Which of 9 crystals of space group P3m1 has a Debye temperature of 567.56 K, within 20.00 K? To find out, the Debye temperature was calculated for one candidate after another with PET-OMAD-S in UPET. Values of the volume per atom from earlier calculations are available for all the candidates and are listed in the table.

| candidate | volume per atom (Å³) |
|---|---|
| Y2GaN3 | 15.725 |
| Zn3TeS2 | 21.998 |
| TaGeSnC | 17.964 |
| TiNbAlC | 13.944 |
| InAgSn | 22.622 |
| Ga6AsPN4 | 14.247 |
| Ta2NbCN2 | 10.858 |
| Ga6SbAs2P3 | 22.233 |
| Si5C | 16.507 |

The choice of candidates was guided by earlier results for crystals of space group P3m1, in which a larger volume per atom is mostly accompanied by a lower Debye temperature. For the first candidate, Y2GaN3, the Debye temperature is 333.46 K. As this is too low, a crystal with a smaller volume per atom was needed, and Ta2NbCN2, at 10.858 Å³, gives 560.12 K. Since this is within the tolerance, the search ended here with the crystal that was being looked for, having needed two runs.